Calculations (PBEsol, Quantum ESPRESSO 7.5) are used to find at which biaxial strain in the (001) plane the volume per atom of ZrTiPb2O6 (I4/m) equals 13.4 Å³, to within 0.1 Å³. No settings other than -1.2, 0, +1.2 and +2.4 % can be run.

Starting at 0 %, a value of 13.0 Å³ is found. Because stretching a crystal usually gives it more volume, and the value obtained so far is too low, the search was moved to +1.2 %. This run gave 13.2 Å³. The last two runs, joined by a straight line, put the target near +2.4 %. At +2.4 %, the nearest available setting, 13.4 Å³ is obtained. This is within the tolerance, and the search ends.